Among 10 crystals of space group C2/m, we seek one with a formation energy of -2.113 eV/atom within 0.090 eV/atom. The formation energy is calculated for one candidate at a time with HSE06 in VASP. The mean atomic mass of each candidate, already known, is listed below.

\begin{tabular}{lr}
\hline
candidate & mean atomic mass (u) \\
\hline
LaAlAg2O4 & 55.70 \\
Ba2Sn3O8 & 58.37 \\
Y2ScAlO6 & 34.57 \\
SnPb5S6 & 112.26 \\
SnPb5Se6 & 135.71 \\
MgVO2 & 26.81 \\
ScAlGa2O6 & 30.74 \\
LaAlAu2O4 & 77.98 \\
SnPb5Te6 & 160.03 \\
Mg2V2O7 & 23.86 \\
\hline
\end{tabular}

Within crystals of space group C2/m, a higher mean atomic mass has mostly been found together with a higher formation energy in previous results, and this observation informs which candidate is examined next.

We begin with Y2ScAlO6, for which the formation energy comes out as -3.583 eV/atom.

With the result too low, LaAlAu2O4 is selected for its higher mean atomic mass (77.98 u). Its calculated value is -1.955 eV/atom.

A straight line through the last two results places the target at a mean atomic mass of about 73.77 u. Among the remaining candidates, Ba2Sn3O8 (58.37 u) comes closest and gives -2.155 eV/atom.

This crystal is therefore the one sought, and the search ends after three runs.